Tuning the density of AlGaIn2SbAs3 (Pmm2) by strain along [010] under uniaxial stress

Question: at which strain along [010] under uniaxial stress does the density of AlGaIn2SbAs3 (Pmm2) reach 5.164 g/cm³, within 0.005 g/cm³? Answered by calculations with PBEsol in VASP 6.6.1. The admissible settings are -2, -1, 0, +1 and +2 %, and no others.

The first run is at −1 % and gives 5.234 g/cm³. It is known that stretching a crystal usually lowers its density. With the value too high, the search moves to +1 %, which gives 5.186 g/cm³.

By a straight line through the last two points, the target lies at about +1.9 %. Next run at +2 %, the nearest possible setting, gives 5.163 g/cm³. The result lies within the tolerance around the target 5.164 g/cm³. The search stops after three runs.